At which biaxial strain in the (0001) plane does the volume per atom of TiMnO3 (R3c) reach 10.501 Å³, within 0.030 Å³? We answer this with r2SCAN calculations in VASP 6.6.1. The calculations are limited to a fixed set of settings, namely -3, -1.5, 0, +1.5 and +3 %.

At 0 %, the starting point, the result is 10.676 Å³. So far the value is too high. Since stretching a crystal usually gives it more volume, the next run moves to the side that this points to, with -3 %, and gives 10.345 Å³. A linear estimate from the last two results puts the target near -1.6 %. We therefore run at -1.5 %, the closest available setting, and obtain 10.507 Å³. The result falls within the tolerance, which completes the search in three runs.